### Strain normal to the plane of CaPt5 (P6/mmm) as a function of biaxial strain in the (11-20) plane

The question is this. At what biaxial strain in the (11-20) plane does the strain normal to the plane of CaPt5 (P6/mmm) reach -1.8 %, within 0.2 %? We answer it with PET-OMat-S calculations in UPET. Bear in mind that the runs are limited to -2, -1, +1 and +2 %.

At -1 %, the starting point, the value is 1.1 %. The current value is too high. It is known that a crystal that is stretched in a plane usually gets thinner across it. This points towards +1 %, which gives -1.0 %. On a straight line through the last two results, the target lies at about +1.8 %. At +2 %, the nearest available setting, we get -1.9 %. That is close enough to -1.8 %. The search stops after three runs.

Here are all the runs from this section, listed in the order they were made.

| strain (%) | normal strain (%) |
|---|---|
| -1 | 1.1 |
| 1 | -1.0 |
| 2 | -1.9 |